The aim of this part is to find the biaxial strain in the (0001) plane at which the band gap of GaAlAs2 (P3m1) reaches 1.418 eV, to within 0.030 eV, using HSE06@PBE calculations in GPAW. The geometries were not relaxed as part of these calculations, but had been relaxed beforehand with PBEsol. Only the settings -2, -1, 0, +1 and +2 % were available for the runs.

I started with a run at −1 %, which gives 1.548 eV. The result is above the target, but with only one run it is not clear in which direction to change the setting, so I ran a second calculation at −2 %, giving 1.641 eV. According to a straight line through the last two points, the target lies at about +0.4 %. The nearest setting that can be used is 0 %, which gives 1.424 eV. This value is sufficiently close to the target, and so no further runs were needed.